We screen 13 crystals of space group Amm2 that contain oxygen for a density of 6.0 g/cm³, within 0.1 g/cm³, calculating one candidate after another with PBE in VASP.

Each candidate's mean atomic mass is already available, as listed below.

| candidate | mean atomic mass (u) |
|---|---|
| NbGeO3 | 42.71 |
| Zn2CdNiO4 | 45.73 |
| KScTi2O6 | 27.58 |
| ZnCdSn2O4 | 59.90 |
| KYTi2O6 | 31.97 |
| Mn2SeSO8 | 29.07 |
| KHf2FeO6 | 54.79 |
| K4Sb2O5 | 43.63 |
| Ca3Ti2SnO9 | 31.91 |
| HfPbO3 | 86.74 |
| CaTi2PbO6 | 43.90 |
| TaNbO5 | 50.55 |
| KLaTi2O6 | 36.97 |

Among crystals of space group Amm2 that contain oxygen, a higher mean atomic mass has mostly gone with a higher density in earlier results. The search uses this as a guide.

We start with NbGeO3, which gives 5.2 g/cm³. Since the value falls short of the target, Zn2CdNiO4 follows, with a higher mean atomic mass (45.73 u) and a result of 5.5 g/cm³. Too low, so we move to a higher mean atomic mass: TaNbO5, with 50.55 u, gives 6.0 g/cm³. This is within tolerance of the target, 6.0 g/cm³, so this crystal is the one sought. The search took three runs.